The task is to identify which of 15 crystals that contain zinc has a band gap of 0.692 eV, within 0.090 eV. The band gap is calculated with PBE+D3(BJ) in GPAW 26.7.0, one candidate at a time. All structures were first relaxed using PBEsol, and the present calculations were performed on these relaxed structures. The mean atomic mass of each candidate is already known and is listed below.

| candidate | structure | mean atomic mass (u) |
|---|---|---|
| Zn3Se2S | P3m1 | 64.4 |
| Zn5Cd3 | Pmm2 | 83.0 |
| ZnGeAs2 | I-42d | 72.0 |
| ZnCd3Se4 | P3m1 | 89.8 |
| Zn3Bi2S2Cl8 | C2/m | 64.1 |
| MgZn2Te3 | P3m1 | 89.6 |
| ZnHgS2 | P4/mmm | 82.5 |
| Mg4ZnSnO6 | P2/m | 31.4 |
| SrZn2SbAs | P3m1 | 83.0 |
| Zn2HgSn | F-43m | 112.5 |
| ZnO | zinc blende | 40.7 |
| MgZn2CdS4 | P3m1 | 49.5 |
| MgZnAsF | P3m1 | 45.9 |
| Ba2ZnSb2 | Ibam | 116.7 |
| ZnS | zinc blende | 48.7 |

The choice of candidates is guided by earlier results for crystals that contain zinc, in which a higher mean atomic mass mostly accompanies a smaller band gap. The search begins with MgZn2Te3, which gives 1.411 eV. As the result exceeds the target, the next candidate should have a higher mean atomic mass. Zn2HgSn, at 112.5 u, is chosen and yields 0.000 eV. As the result falls short of the target, the next candidate should have a lower mean atomic mass. ZnCd3Se4, at 89.8 u, is chosen and yields 0.672 eV. The search among the crystals is therefore complete, with this crystal meeting the target of 0.692 eV.